Setting the minimum direct gap of GaB3P2N2 (Pmm2) by adjusting the pressure

Using the unnamed code at the rVV10 level, I search for the pressure that brings the minimum direct gap of GaB3P2N2 (Pmm2) to 1.44 eV, with a tolerance of 0.03 eV. For this question I was limited to 0, 2, 4 and 8 GPa.

I start at 2 GPa and obtain 1.23 eV. The value so far falls short of the target. To find the right direction, I make a second run at 8 GPa and find 0.77 eV. From a linear estimate based on the last two runs, I expect the target near -0.7 GPa. I run the closest available setting, 0 GPa, and obtain 1.44 eV. This matches the target of 1.44 eV within the tolerance, so I stopped the search after three runs.

Below, the runs appear in the order of their execution.

| pressure (GPa) | minimum direct gap (eV) |
|---|---|
| 2 | 1.23 |
| 8 | 0.77 |
| 0 | 1.44 |